**Searching crystals that contain lead for a given band gap**

This search looks for a crystal with a band gap of 2.45 eV, within 0.10 eV, among 14 crystals that contain lead. The band gap is calculated with BLYP in SIESTA 5.4.2, one candidate at a time. PBEsol was used for an earlier relaxation of the crystal structures. Each candidate's mean atomic mass is available before the search starts. The values are as follows.

\begin{tabular}{lr}
\hline
candidate & mean atomic mass (u) \\
\hline
MgPb6Se7 (R-3m) & 130 \\
Ta2FeRuPb4O12 (I4/mmm) & 77 \\
SrZr2PbO6 (Amm2) & 57 \\
BaZr2PbO6 (Amm2) & 62 \\
CaZr2PbO6 (Amm2) & 53 \\
CdPb6Se7 (R-3m) & 136 \\
ScNbPb2O6 (Amm2) & 65 \\
NiPdPb (P4/nmm) & 124 \\
Si4PbC5 (I-4m2) & 38 \\
SrRu2PbO6 (Fm-3m) & 59 \\
BaTi2PbO6 (Fm-3m) & 54 \\
TaFePb2O6 (P4/mmm) & 75 \\
TaRuPb2O6 (P4/mmm) & 79 \\
HfTiPb2O6 (P4/mmm) & 74 \\
\hline
\end{tabular}

In earlier results for crystals that contain lead, the mean atomic mass and the band gap mostly move in opposite directions. Candidates with a higher mean atomic mass are therefore expected to have a smaller band gap. This guides the choice. The search begins with SrZr2PbO6, which gives a band gap of 3.34 eV. The result lies above the target. The search moves to a higher mean atomic mass. The next candidate is TaFePb2O6, with 75 u. It yields 0.00 eV. A straight line through the last two results puts the target at a mean atomic mass of about 62 u. Among the remaining candidates, BaZr2PbO6 comes nearest, at 62 u. It gives 3.37 eV. From the two latest results, a linear estimate puts the target at a mean atomic mass of 66 u. The next candidate is ScNbPb2O6, whose mean atomic mass is 65 u. The calculation gives 2.69 eV. The value exceeds the target. A crystal with a higher mean atomic mass is chosen next: HfTiPb2O6, at 74 u. It gives 2.46 eV. The sought crystal has been found. No further candidates are checked.